Using MACE-MPA-0 in MACE, we search for the strain along [11-20] under uniaxial stress at which the mean nearest-neighbour distance of CoNiCu (P3m1) equals 2.451 Å, give or take 0.001 Å. Since calculations could be done at -2.4, -1.6, -0.8 and 0 % only, the question must be answered among these values.

The search opens with a run at 0 %, which gives 2.477 Å. The value so far is too high. Since stretching a crystal usually moves its atoms apart, the next setting to try is −1.6 %, which gives 2.463 Å.

Fitting a straight line to the last two runs puts the target at about −2.97 %. We take −2.4 %, as close as we can get, and find 2.451 Å. We have thus reached 2.451 Å within the tolerance, and the search finishes here.

For reference, the table below gathers all the runs, in the order in which they were made.

| strain (%) | mean nearest-neighbour distance (Å) |
|---|---|
| 0 | 2.477 |
| −1.6 | 2.463 |
| −2.4 | 2.451 |